The question now is at which pressure the band gap of TiSi2SnO8 (P3) reaches 3.673 eV, to within 0.006 eV. I answer it with PBEsol calculations in ABINIT. My calculations are limited to the following settings: 0, 1.5, 3 and 4.5 GPa.

Starting at 0 GPa, I find 3.528 eV. Since the first run sat at the edge of the range and fell short, I can only move in one direction. I take 3 GPa and obtain 3.669 eV. The result lies within the tolerance of the target, so I am done after two runs.